The question is which biaxial strain in the (001) plane brings the minimum direct gap of ZrSO (P4/nmm) to 0.806 eV, within 0.010 eV. Calculations with PBEsol in ABINIT answer it. The geometries are PBE-relaxed. The available settings are -1.5, -0.75, 0, +0.75 and +1.5 %. No others can be run.

The first run, at 0 %, gives 0.691 eV. Too low. A probe at -0.75 % is needed to find the direction. It yields 0.634 eV. Fitting a straight line to the last two points puts the target at about +1.51 %. The run at +1.5 %, the nearest option, gives 0.806 eV. The value falls inside the tolerance. The search took three runs in all.